## Biaxial strain in the (0001) plane as a control of the density in TiAg3 (P6_3/mmc)

Using MACE-MPA-0 in MACE, we search for the biaxial strain in the (0001) plane at which TiAg3 (P6_3/mmc) has a density of 8.68 g/cm³, to within 0.02 g/cm³. Calculations are available only at -2, -1, 0, +1 and +2 %.

We begin at 0 %, which gives 8.80 g/cm³. The value so far is too high. Since stretching a crystal usually lowers its density, the next run used +1 %, which gave 8.68 g/cm³. With this, the search for 8.68 g/cm³ is complete after two runs.